A search among crystals that contain palladium for a chosen maximum zone-centre phonon frequency without LO shift

Which of 13 crystals that contain palladium has a maximum zone-centre phonon frequency without LO shift of 174 cm⁻¹, within 10 cm⁻¹? To find out, the maximum zone-centre phonon frequency without LO shift is calculated with PET-OMAD-S in UPET for one candidate at a time. As a guide, the following table lists the known mean atomic mass of each candidate.

```
candidate      structure  mean atomic mass (u)
TiAlPd2          Heusler                    72
ZnPdPb8             C222                   183
BaCaPd4Bi4        I4/mmm                   144
ZrPd2PtGe2          P2/m                   107
Y2InPdSi4         P4/mmm                    64
In2PdPt             C2/m                   133
TiHgPd2          Heusler                   115
Na2Pd3Se4           Fddd                    76
Li4Ga2CdPd           R3m                    48
Tl2PdSi2           P-3m1                   114
MgPd              P4/mmm                    65
MgPdBi      half-Heusler                   113
PdO             P4_2/mmc                    61
```

The search is guided by a trend seen in earlier results for crystals that contain palladium, namely that those with a higher mean atomic mass mostly have a lower maximum zone-centre phonon frequency without LO shift.

For TiAlPd2, the first candidate, the calculation yields 269 cm⁻¹. Since the value is too high, we choose ZrPd2PtGe2, which has a higher mean atomic mass of 107 u. The calculation yields 234 cm⁻¹. A linear estimate based on the last two points places the target at a mean atomic mass of roughly 167 u. We therefore calculate ZnPdPb8, whose mean atomic mass of 183 u is closest, and obtain 133 cm⁻¹. Drawing a straight line through the last two results, we expect the target near a mean atomic mass of 152 u. The closest remaining candidate is BaCaPd4Bi4 (144 u), which yields 183 cm⁻¹. This value lies within the tolerance of the target, so this crystal is the one we were looking for.